The aim is the strain along [111] under uniaxial stress at which Ba2BiSbO6 (Fm-3m) has a density of 7.17 g/cm³, to within 0.01 g/cm³. Calculations use SevenNet-0 in SevenNet 0.13.0. The choice is limited to -2, -1, 0, +1 and +2 %, since calculations are possible at these settings and at no others.

At 0 %, the first calculation gives 7.14 g/cm³. It is known that stretching a crystal usually lowers its density. Because the current value is too low, the next run used -1 % and obtained 7.17 g/cm³. This is within the tolerance. The search is complete after two runs.